Using VASP with rev-vdW-DF2, we searched for the strain along [0001] under uniaxial stress that brought the minimum direct gap of MgHgO2 (R-3m) to 2.325 eV, within a tolerance of 0.030 eV. Only the settings -1.2, 0, +1.2 and +2.4 % were available for the calculations.

We started at 0 % and obtained 2.275 eV. As the value lay below the target and its dependence on the setting was not yet known, a second point at -1.2 % was calculated. It gave 2.408 eV. The results for -1.2 % and 0 %, adjacent among the available settings, enclosed the target of 2.325 eV, but both missed the tolerance. With 2.275 eV, 0 % was the closer of the two. A linear estimate between them located the target near -0.5 %.